Tuning the mean nearest-neighbour distance of Si (Cmcm) by biaxial strain in the (001) plane

Calculations with spline MEAM in LAMMPS 22 Jul 2025 are used to find the biaxial strain in the (001) plane at which the mean nearest-neighbour distance of Si (Cmcm) comes to 2.2978 Å, to within 0.0020 Å. Calculations are available only at -2.25, -1.5, -0.75 and 0 %.

Initially, a run is made at 0 %. It returns 2.3151 Å. The value obtained so far is too high. Since stretching a crystal usually moves its atoms apart, the next setting is -0.75 %, which gives 2.3028 Å. Since the previous step went the right way but fell short, the next setting lies further on, at -2.25 %. It gives 2.2795 Å. The target lies between the results at -2.25 % and -0.75 %, so the next run is made at -1.5 %, between the two. It gives 2.2909 Å. The target of 2.2978 Å lies between the results for -1.5 % and -0.75 %, which are neighbouring settings, but neither result is within the tolerance. The closer of the two is -0.75 %, with 2.3028 Å. Linear interpolation between the two results reaches the target at about -1.07 %.

A complete list of the runs, in the order in which they were made, is given in the table below.

```
strain (%)	mean nearest-neighbour distance (Å)
0	2.3151
-0.75	2.3028
-2.25	2.2795
-1.5	2.2909
```